At which share of Ca replaced by Sr does the volume per atom of Ca3NbO4 (Pm-3m) reach 14.3 Å³, within 0.2 Å³? Calculations with r2SCAN in the unnamed plane-wave code answer the question. Calculations are available only at 0, 16.7, 50, 83.3 and 100 %.

The search begins at 100 %, which gives 15.2 Å³. At the first setting, which lies at the edge of the range, the value was too high. The search continues on the only side left, with 50 %, and the result is 14.0 Å³. Since the target falls between the values at 50 % and 100 %, a run is made at 83.3 %, which lies in between. It gives 14.8 Å³. No available setting meets the target of 14.3 Å³. Its value lies between the results for the neighbouring settings 50 % and 83.3 %, but both miss the tolerance. The nearest is 50 %, at 14.0 Å³, and a linear interpolation places the target at about 62 %.